Among 10 crystals of space group C222, the one with a band gap of 5.1 eV, within 0.2 eV, is sought. The band gap is calculated for one candidate at a time, with PBEsol in Quantum ESPRESSO. Values of mean nearest-neighbour distance from earlier calculations are available for all candidates. They are shown here.

```json
[
  {"candidate": "Ti2SnO6", "mean nearest-neighbour distance (Å)": 1.815},
  {"candidate": "AgAuPb8", "mean nearest-neighbour distance (Å)": 2.936},
  {"candidate": "Zr3TiO8", "mean nearest-neighbour distance (Å)": 2.007},
  {"candidate": "ZnBe2F6", "mean nearest-neighbour distance (Å)": 1.589},
  {"candidate": "W2MoGe6", "mean nearest-neighbour distance (Å)": 2.639},
  {"candidate": "Al6AsP5", "mean nearest-neighbour distance (Å)": 2.375},
  {"candidate": "ZnBe2Cl6", "mean nearest-neighbour distance (Å)": 2.046},
  {"candidate": "ZrTi3O8", "mean nearest-neighbour distance (Å)": 1.938},
  {"candidate": "ZrSi2O6", "mean nearest-neighbour distance (Å)": 1.655},
  {"candidate": "ZnBe2Br6", "mean nearest-neighbour distance (Å)": 2.208}
]
```

The choice is guided by earlier results for crystals of space group C222. In these, a larger mean nearest-neighbour distance mostly went with a smaller band gap.

The first choice is Ti2SnO6, with a result of 3.6 eV. Too low a value is found. Next comes ZnBe2F6, whose mean nearest-neighbour distance is smaller, at 1.589 Å. The result is 6.0 eV. From a straight line through the last two results, about 1.674 Å is expected for the mean nearest-neighbour distance. ZrSi2O6 is nearest among those left, with 1.655 Å. It gives 5.1 eV. The target of 5.1 eV is met by this crystal. The search stops here.